The share of Si replaced by Ge at which Ti3NiSi4 (Pm) attains a lattice parameter c of 6.03 Å, within 0.01 Å, is sought through calculations with r2SCAN in the unnamed plane-wave code. The runs are restricted to 0, 6.25, 12.5 and 25 %.

The first run, at 6.25 %, gives 6.07 Å. This is too high, and the direction is not yet known, so a second run is made at 25 %, giving 5.96 Å. By a straight line through the two latest runs, the target lies at about 13.1 %, so 12.5 % is next, giving 6.03 Å. This meets the target within the tolerance and concludes the search.